Which of 10 films with (100) faces has an ionisation energy of 8.5 eV, within 0.1 eV, is settled here by calculating the candidates one after another with HSE06@PBE in GPAW. Relaxed structures were taken from a prior step with PBE. Listed in the following table is the band gap of each candidate, as obtained in earlier calculations.

```
candidate,crystal structure,film,band gap (eV)
Rb2S3(100),Cmc2_1,3.8 Å,2.510
SiO2(100),P4_12_12,10.2 Å,4.138
Si2Ge3Sn(100),I-4m2,"4.1 Å, H-capped",2.089
Al2InP3(100),Cmc2_1,17.9 Å,2.396
Al4GaAs2P3(100),Imm2,7.9 Å,2.038
ZnSnO3(100),C2/m,6.3 Å,2.210
Si4GeSn(100),Imm2,"6.0 Å, H-capped",1.793
ZrGeO4(100),Cmmm,9.9 Å,2.207
KAlF4(100),I-4m2,11.0 Å,8.345
AlGaO3(100),C2/m,6.0 Å,4.801
```

For films with (100) faces, earlier results indicate that a larger band gap usually comes with a higher ionisation energy. The search uses this as a guide.

With Rb2S3(100) as the first candidate, the result is 5.2 eV. Too low a result points to a larger band gap, and AlGaO3(100), at 4.801 eV, is calculated next, yielding 8.6 eV. This crystal is therefore the one that was sought.